We seek the biaxial strain in the (100) plane at which ZrHf2TiN4 (C2/m) has a density of 10.591 g/cm³, to within 0.040 g/cm³. The density is calculated with r2SCAN using VASP 6.6.1. Consider only -3, -1.5, 0, +1.5 and +3 %, since runs at any other setting are not possible here.

The first run, at 0 %, gives 10.198 g/cm³. With the value too low, the next setting is chosen on the side indicated by the fact that stretching a crystal usually lowers its density. This is −1.5 %, and the result is 10.385 g/cm³. A linear estimate based on the last two runs gives about −3.2 %. At −3 %, the nearest available setting, the result is 10.584 g/cm³. The result is within the tolerance of the target value, so no further run is needed. The search took three runs.